## The in-plane stress of ThSbTe (P4/nmm) as a function of the biaxial strain in the (100) plane

Using SevenNet-0 in SevenNet 0.13.0, we seek the biaxial strain in the (100) plane for which the in-plane stress of ThSbTe (P4/nmm) comes to -0.7 GPa, allowing a tolerance of 0.1 GPa. Only the settings -2, -1, +1 and +2 % were available for the calculations, and any answer must be drawn from them.

Starting at +1 %, the calculation returns 0.6 GPa. The value so far was too high. Because more stretching needs more tensile stress, the next run used -1 %, which gave -0.6 GPa. That is close enough to the target of -0.7 GPa, and the search is complete after two runs.